# Screening crystals that contain cadmium by mean nearest-neighbour distance

We want to find, among 12 crystals that contain cadmium, a crystal whose mean nearest-neighbour distance is 2.6056 Å, allowing 0.0400 Å. The mean nearest-neighbour distance is calculated for one candidate after another with HSE06 in the unnamed plane-wave code.

The following table shows the mean atomic mass, which is known for every candidate.

```
candidate,structure,mean atomic mass (u)
CdPbS2,P4/mmm,95.9
CdSiO3,R-3,37.7
MgCdTe2,Cm,98.0
CdHgC2N4,R-3m,49.1
MgCdS2,Cm,50.2
Mg5CdS6,Cm,35.5
La2MnCdO6,R-3,54.1
ZnGa2CdCu2S6,P1,53.1
CdCuAgGeTe4,I-4,108.4
CdPb2SeS2,P-3m1,111.7
MgCdS2,P4/mmm,50.2
MgCdSe2,Cm,73.7
```

For crystals that contain cadmium, earlier results suggest that where the mean atomic mass is higher, the mean nearest-neighbour distance is mostly larger as well. That points us toward the next candidate.

First we calculate CdSiO3 and obtain 1.8626 Å. The result falls short of the target. Next comes CdPbS2, with a higher mean atomic mass of 95.9 u, and it gives 2.8629 Å. A straight line through the last two results puts the target at a mean atomic mass of about 80.9 u. Of the remaining candidates, MgCdSe2 comes nearest (73.7 u), and it gives 2.5963 Å. With this crystal the target of 2.6056 Å is met, and the search ends after three runs.